## Using the strain along [100] under uniaxial stress to reach a given volume per atom for MnZn2Te3 (Imm2)

At what strain along [100] under uniaxial stress does the volume per atom of MnZn2Te3 (Imm2) reach 30.420 Å³, to within 0.020 Å³? We answer this with calculations using PET-OMat-S in UPET. Calculations are possible at -1.6, -0.8, 0, +0.8 and +1.6 %, but not at any setting in between.

At 0 %, the first calculation gives 30.228 Å³. The current value is too low, and stretching a crystal usually gives it more volume. This points towards +0.8 %, where the result is 30.321 Å³. From a straight line through the two most recent points, the target lies near +1.65 %. At +1.6 %, the nearest available setting, the result is 30.409 Å³. That is within the tolerance, so the search finishes after three runs.

All of the runs mentioned in this section are set out in the table below, in order of when they were carried out.

| strain (%) | volume per atom (Å³) |
|---|---|
| 0 | 30.228 |
| 0.8 | 30.321 |
| 1.6 | 30.409 |